# Finding the biaxial strain in the (001) plane that gives HfO2 (P4_2/nmc) the wanted band gap

For HfO2 (P4_2/nmc), we search for the biaxial strain in the (001) plane that gives a band gap of 4.322 eV within 0.006 eV, calculating each setting with PBEsol in VASP 6.6.1. Keep in mind that calculations are available only at -3.6, -2.4, -1.2 and 0 %, so the answer has to be one of these settings.

The calculation at 0 % comes out at 4.452 eV. Result of the first run, at an extreme setting: too high. Settings on one side are therefore excluded, and -2.4 % is run next. It gives 4.378 eV. A linear estimate from the last two points puts the target near -4.2 %. We take the closest setting, -3.6 %, and obtain 4.325 eV. This is within the tolerance, so the search stops here.